Screening crystals that contain phosphorus for a wanted band gap

The task is to find, among 10 crystals that contain phosphorus, a crystal with a band gap of 0.42 eV, to within 0.07 eV, calculating one candidate at a time with revTPSS in VASP. The starting point is a set of structures relaxed with PBE, a different method from the one behind these results. Here is the mean atomic mass for each candidate, known before we start:

| candidate | structure | mean atomic mass (u) |
|---|---|---|
| B4Sb3P | P-43m | 54.9 |
| Ga8P5N3 | I-4m2 | 47.2 |
| BaZrFe4P4 | C2/m | 57.6 |
| Al5AsP4 | I-4 | 33.4 |
| AlGaPN | I2_12_12_1 | 35.4 |
| Al3InP4 | Amm2 | 40.0 |
| Al2B3PN4 | Imm2 | 17.3 |
| Ga2In4As3P3 | Cm | 76.4 |
| VPO4 | Cmcm | 24.3 |
| KSn4P3O12 | R3c | 39.9 |

What guides the choice is a trend in earlier results for crystals that contain phosphorus: where the mean atomic mass is higher, the band gap is mostly smaller.

The first calculation is for Al2B3PN4, and the result is 0.81 eV.

The result is too high, so a crystal with a higher mean atomic mass comes next: VPO4, with a mean atomic mass of 24.3 u. It gives 0.44 eV.

With that result, close to 0.42 eV, this crystal is the one the search was looking for.